For RbGeI2Br (Cm), we vary the strain along [001] under uniaxial stress until the minimum direct gap matches 0.823 eV within 0.009 eV. All runs use PBEsol in GPAW 26.7.0. The available settings are limited to 0, +1.2, +2.4 and +3.6 %.

Our starting point is 0 %, with a result of 0.724 eV. The result at the extreme setting lies below the target, which leaves settings on a single side. Of these, +1.2 % is the next to run, and it returns 0.766 eV. A linear estimate from the last two runs places the target near +2.8 %. We run the closest available setting, +2.4 %, and obtain 0.824 eV. The result meets the target of 0.823 eV within the tolerance, so the search stops after three runs.